The question is which thickness of a film with (010) faces brings the mean nearest-neighbour distance of MoSi2C3 (Imm2) to 1.8710 Å within 0.0030 Å. It is answered by runs with SevenNet-l3i5 in SevenNet. Runs are possible only at 4.8, 9.6, 14.4 and 19.2 Å.

A first calculation at 4.8 Å yields 1.8316 Å. At the extreme setting of the first run, the value is too low. This leaves settings on one side only. The search moves to 14.4 Å. It gives 1.8824 Å. Since the target falls between the values at 4.8 Å and 14.4 Å, a run at 9.6 Å follows. It gives 1.8713 Å. This is within the tolerance of the target. The search ends with three runs in total.